## Finding the pressure that gives Ti3Co3SiGe2 (P-6) its wanted lattice parameter c

The task: find the pressure that gives Ti3Co3SiGe2 (P-6) a lattice parameter c of 3.66 Å, within 0.01 Å. We use PBEsol in Quantum ESPRESSO. The available runs use 0, 4, 8 and 12 GPa, and nothing lies in between.

The first run, at 4 GPa, gives 3.70 Å. So far the value is too high. We know that pressure usually shortens the lattice parameters. This points to 12 GPa as the next setting, and it yields 3.66 Å. This meets the target of 3.66 Å within the tolerance, after two runs in total.